**Search of crystals that contain molybdenum for a set value of formation energy**

This section records a search among 10 crystals that contain molybdenum for one with a formation energy of −0.57 eV/atom, with a tolerance of 0.02 eV/atom. Candidates are calculated one after another with PBEsol using GPAW 26.7.0.

For each candidate, the mean nearest-neighbour distance is already known from previous calculations and is tabulated below.

```
candidate,structure,mean nearest-neighbour distance (Å)
VMoB4,Pmmm,1.93
WMo3,P2/m,2.71
CrMoSi2,P2_1,2.37
Ag3Mo,Fm-3m,2.77
WMoSiC,P3m1,2.28
WMo3,P4/mmm,2.71
WMoO5,I4mm,1.86
Mo3Si4Ge2,C2,2.57
MoAs,P6_3/mmc,2.53
HfTa2W2MoC6,Pm,2.17
```

Earlier results for crystals that contain molybdenum show that those with a larger mean nearest-neighbour distance mostly have a higher formation energy. This trend, which holds for crystals that contain molybdenum, guides the choice of candidates.

For CrMoSi2, the first candidate, the formation energy comes out at −0.36 eV/atom.

The result is above the target, which points to a crystal with a smaller mean nearest-neighbour distance. WMoSiC, whose mean nearest-neighbour distance is 2.28 Å, gives −0.11 eV/atom.

The result for WMoSiC moved away from the target, against the rule of thumb, so mean nearest-neighbour distance is not all that counts. The search continues. Since the result exceeds the target, VMoB4 is chosen next for its smaller mean nearest-neighbour distance of 1.93 Å. Its value is −0.56 eV/atom.

Being within the tolerance, this crystal satisfies the search, and no further candidates are examined.